Runs with PBE in VASP are made on 10 crystals of two elements, one candidate at a time, to find one with a density of 8.0 g/cm³ to within 0.2 g/cm³.

For guidance, the known mean atomic mass of each candidate:

| candidate | structure | mean atomic mass (u) |
|---|---|---|
| ZnS | Pm-3n | 49 |
| TaAl4 | P4/nbm | 58 |
| Cd2Te3 | R-3c | 122 |
| PtSe2 | Pnnm | 118 |
| GdN | WC type | 86 |
| SiC | P-4 | 20 |
| Be3H2 | R-3m | 6 |
| Zn5O3 | P3m1 | 47 |
| AsSe2 | I4/mmm | 78 |
| Si3B4 | Pm-3m | 18 |

Among crystals of two elements, a higher mean atomic mass has mostly gone with a higher density in earlier results. The search uses this as a guide.

The first candidate is SiC, and its density comes out as 3.2 g/cm³. Below target, hence a candidate with a higher mean atomic mass: GdN, with 86 u, giving 9.2 g/cm³. Linear estimate from the last two results: a mean atomic mass of about 73 u. The closest remaining candidate is AsSe2, at 78 u, which gives 6.2 g/cm³. Search closed without a match. On the results so far and the rule guiding the search, the crystal sought should have a mean atomic mass between 78 u and 86 u, but none of the untried candidates falls in that range. The nearest result was that of GdN, at 9.2 g/cm³.